Question: which of 11 crystals of space group P1 has an effective electron mass of 0.20 mₑ, within 0.05 mₑ? We calculate the effective electron mass with PBEsol in Quantum ESPRESSO 7.5, one candidate at a time. Known band gaps of the candidates, from earlier calculations:

| candidate | band gap (eV) |
|---|---|
| BaSrCd2As4O14 | 2.58 |
| AlGaB2N4 | 3.10 |
| Ba3GeSnB6O16 | 3.42 |
| Hf3Si2Ge2SnO16 | 3.67 |
| Na2ZnSnO4 | 1.41 |
| Mg4Zr2SiGeN8 | 2.65 |
| ZrHfSiO6 | 4.74 |
| Ti3GeN4O2 | 2.24 |
| ZnCd3HgTe5 | 0.38 |
| Mg4SiGeSn2N8 | 1.84 |
| Li3Mg2AgC4O12 | 2.98 |

For crystals of space group P1, earlier results point one way: a larger band gap mostly comes with a larger effective electron mass. The choice of candidate follows this.

First candidate: ZrHfSiO6. Its effective electron mass comes out at 0.60 mₑ.

Too high. So next a crystal with a smaller band gap: Hf3Si2Ge2SnO16, whose band gap is 3.67 eV. It gives 1.25 mₑ.

The result for Hf3Si2Ge2SnO16 moved away from the target, against the rule of thumb. So the band gap is not all that counts. The search goes on. Since that is too high, we pick a crystal with a smaller band gap, namely Mg4SiGeSn2N8 at 1.84 eV. It gives 0.21 mₑ.

That matches the target of 0.20 mₑ, so this crystal is the one, found after three runs.